**Screening crystals of two elements for a crystal with a given elastic constant C11**

We search among 11 crystals of two elements for a crystal with an elastic constant C11 of 582.78 GPa, within 10.00 GPa. We calculate the elastic constant C11 for one candidate at a time with PBEsol in the unnamed code.

Earlier calculations provide the volume per atom of each candidate, listed in the following table.

\begin{tabular}{lrr}
\hline
candidate & structure & volume per atom (Å³) \\
\hline
Cd3Cu & Cu3Au type & 17.79 \\
AlRh & NiAs type & 13.76 \\
NiPt3 & Cu3Au type & 13.99 \\
LaP & rock salt & 26.71 \\
VIr3 & Cu3Au type & 13.66 \\
Ti3Au & Cu3Au type & 16.23 \\
Zr5Sn3 & P6\_3/mcm & 22.09 \\
ZrO2 & I4/m & 14.19 \\
PaN & rock salt & 14.76 \\
Ge2Sn & P3m1 & 26.71 \\
AlAg2 & I4/mmm & 16.00 \\
\hline
\end{tabular}

The choice of candidates follows a trend seen in earlier results for crystals of two elements. In these, a larger volume per atom usually comes with a lower elastic constant C11.

The search begins with LaP, which yields 180.42 GPa.

A smaller volume per atom should raise the result, so we calculate NiPt3, with 13.99 Å³, and find 368.83 GPa.

The result lies below the target, which points to VIr3 with its smaller volume per atom of 13.66 Å³. It yields 585.87 GPa.

The value matches the target of 582.78 GPa within the tolerance, so this crystal ends the search after three runs.